Using r2SCAN in the unnamed code, I searched for the share of Ge replaced by Si at which Ni2PdPtGe4 (Pm) has a mean nearest-neighbour distance of 2.3926 Å, within 0.0030 Å. My runs can be set up at 0, 25, 50, 75 and 100 % and nowhere else.

The first run, at 50 %, gives 2.3546 Å. Too low, but from one run alone I could not tell which way to move. A second run at 75 % gives 2.3349 Å. Drawing a straight line through the last two points puts the target at about 2 %. At 0 %, the closest available setting, the result is 2.3926 Å. I stopped here: 0 % gives 2.3926 Å, which meets the target.